Finding the biaxial strain in the (0001) plane at which ZrHf4Se10 (P-3m1) reaches a target minimum direct gap

This search varies the biaxial strain in the (0001) plane for ZrHf4Se10 (P-3m1) until its minimum direct gap comes within 0.01 eV of 1.35 eV. Each run uses r2SCAN+D3(BJ) in GPAW. Runs are possible only at -2.4, -1.6, -0.8 and 0 %.

Starting at 0 %, the calculation returns 1.41 eV. The first run sits at an end of the available range, and its value is too high. This leaves settings on one side only. The next run uses −0.8 % and gives 1.38 eV. By a straight line through the two latest runs, the target falls at about −1.60 %. The closest setting, −1.6 %, yields 1.35 eV. The value falls within the tolerance. No further run is needed.